This page records a search for the biaxial strain in the (110) plane that gives LiAlSi (half-Heusler) a strain normal to the plane of -0.770 %, within 0.080 %. All runs were made with LDA in SIESTA. No settings other than -2, -1, +1 and +2 % are accessible for the runs.

First, -1 % is tried. This gives 0.401 %.

It is known that a crystal that is stretched in a plane usually gets thinner across it. With the current value too high, the search was therefore moved to +1 %, which gave -0.391 %.

Linear estimation from the last two runs points to about +2.0 %, so +2 % is used as the nearest setting. This yields -0.742 %.

With this, the target of -0.770 % is met within the tolerance, and the search is ended.

A complete list of the runs described above is given in the following table, in order of execution.

```
strain (%)  normal strain (%)
-1                      0.401
1                      -0.391
2                      -0.742
```